Choosing among crystals of three elements by formation energy

In this exercise, the formation energy of 13 crystals of three elements is calculated one candidate at a time, using PBEsol in VASP, until one comes within 0.060 eV/atom of -0.685 eV/atom.

The table below lists the mean nearest-neighbour distance of every candidate, taken from earlier calculations.

```
candidate     structure  mean nearest-neighbour distance (Å)
HfRhBi     half-Heusler                                2.743
TcWO6            P4/mmm                                1.869
Ti3VSi8            C222                                2.494
Pb2TeS             P3m1                                3.030
Mg3Zn4O7           Imm2                                1.969
EuCo2P2          I4/mmm                                2.369
ScCuS2            P-4m2                                2.332
TiTaC             P-3m1                                2.145
MgZn3O4           I-42m                                1.970
Ni3IrSi8           Cmmm                                2.347
Fe2SbSe           P-6m2                                2.424
Mg4Se3S              Cc                                2.509
Li3TaS4           P-43m                                2.360
```

Among crystals of three elements, a larger mean nearest-neighbour distance has mostly gone with a higher formation energy in earlier results. This helps us decide which candidate to try.

We start with Pb2TeS. Its formation energy is calculated to be -0.388 eV/atom.

To bring the value down, we pick a crystal with a smaller mean nearest-neighbour distance: HfRhBi, at 2.743 Å. This gives -0.664 eV/atom.

That matches the target of -0.685 eV/atom within the tolerance, and the search is complete after two runs.